**Pressure as a handle on the lattice parameter a of GaIn3Pt2 (P-4m2)**

At which pressure does the lattice parameter a of GaIn3Pt2 (P-4m2) reach 4.3946 Å, to within 0.0030 Å? We answer this with PBEsol calculations in VASP 6.6.1. Keep in mind that runs can be done only at 0, 1.5, 3 and 4.5 GPa.

The first run, at 4.5 GPa, gives 4.3802 Å. The value so far is too low. Since pressure usually shortens the lattice parameters, the next run uses 3 GPa, which gives 4.3963 Å. This meets the target of 4.3946 Å within the tolerance, so no further runs are needed. In total the search took two runs.